**The volume per atom of Gd2MgGe2 (P4/mbm) as a function of biaxial strain in the (100) plane**

The question is at which biaxial strain in the (100) plane the volume per atom of Gd2MgGe2 (P4/mbm) reaches 23.290 Å³, within 0.020 Å³. Calculations with SevenNet-0 in SevenNet answer it. Calculations are available only at -0.5, 0, +0.5 and +1 %, so the answer must be chosen from these settings.

At 0 %, the starting point, the result is 23.196 Å³. Because stretching a crystal usually gives it more volume, a value that is too low calls for a move to +1 %. That setting gives 23.412 Å³. A straight line through the two latest results gives about +0.44 % for the target. The nearest available setting, +0.5 %, yields 23.302 Å³. With this result inside the tolerance, the search stops.